**A screen of crystals that contain carbon by maximum zone-centre phonon frequency without LO shift**

Our aim was to find a candidate among 11 crystals that contain carbon with a maximum zone-centre phonon frequency without LO shift within 20 cm⁻¹ of 600 cm⁻¹. The calculations were done one crystal at a time in tblite with GFN1-xTB. The table below lists the mean nearest-neighbour distance of each candidate, taken from earlier calculations.

| candidate | structure | mean nearest-neighbour distance (Å) |
|---|---|---|
| Ge4Sn5C | R3m | 2.45 |
| ZrSi3C4 | P3m1 | 1.96 |
| Si3GeSnC3 | Pmm2 | 2.02 |
| Ge7C | Amm2 | 2.30 |
| Ge3C5 | P-43m | 1.76 |
| Si3SnC4 | Amm2 | 1.93 |
| TiC | P6_3mc | 2.02 |
| V2C | CdI2 type | 2.06 |
| Si4GeC5 | I-4m2 | 1.94 |
| ScTi3C4 | Cmmm | 2.13 |
| Si2SnC5 | P3m1 | 1.73 |

To pick candidates, we used a trend from earlier results for crystals that contain carbon. There, a larger mean nearest-neighbour distance mostly comes with a lower maximum zone-centre phonon frequency without LO shift.

The first candidate is Si2SnC5, and its maximum zone-centre phonon frequency without LO shift comes out as 1037 cm⁻¹. The result is too high. ScTi3C4, with a mean nearest-neighbour distance of 2.13 Å, is a candidate with a larger mean nearest-neighbour distance, and it gives 596 cm⁻¹. This matches 600 cm⁻¹ within the tolerance, so the search is over.